### Finding the thickness of a film with (110) faces that gives ZnSe (zinc blende) a wanted band gap

At which thickness of a film with (110) faces does the band gap of ZnSe (zinc blende) reach 2.26 eV, within 0.01 eV? We answer this with r2SCAN calculations in GPAW. The choice is limited to 6, 8, 10 and 11.9 Å, the only settings at which runs can be made.

We start at 10 Å and get 2.32 eV. The result lies above the target. A second run at 6 Å shows which way to go: it gives 2.46 eV.

Wrong direction. Going to the other side, at 11.9 Å, gives 2.25 eV. That is close enough to the target of 2.26 eV, and we are done after three runs.